The task is to find the biaxial strain in its plane for which the band gap of Sb2TeSeS (single layer) equals 0.988 eV, allowing 0.020 eV. Runs are done with r2SCAN+D3(BJ) in GPAW. We are restricted to 0, +1.5, +3 and +4.5 %. Any other setting cannot be run.

Began at 0 % and got 1.148 eV. An end setting was used first and its value is too high. Only one side is left to search, and +1.5 % comes next, with 0.986 eV. Inside the tolerance, so search finished. Total: two runs. Interpolated between runs: 0.988 eV exactly at roughly +1.48 %.